# InF3 (R-3c): adjusting thickness of a film with (11-20) faces to obtain a required band gap

The aim is to find the thickness of a film with (11-20) faces at which InF3 (R-3c) attains a band gap of 3.76 eV (tolerance 0.03 eV). Calculations with r2SCAN+D4 in the unnamed code are used to answer this. The crystal structures had been relaxed beforehand with PBEsol. The runs were restricted to 5.4, 8.1, 10.8 and 13.5 Å, and no other settings can be evaluated.

The search begins at 13.5 Å, which gives 3.63 eV.

An extreme setting was used for the first run, and the resulting value fell short of the target. The remaining settings all lie on one side of it. Of these, 8.1 Å came next and gave 3.88 eV.

Since the target falls between the values at 8.1 Å and 13.5 Å, the next run is made at 10.8 Å, between them, and yields 3.75 eV.

This meets the target within the tolerance. The search concludes after three runs.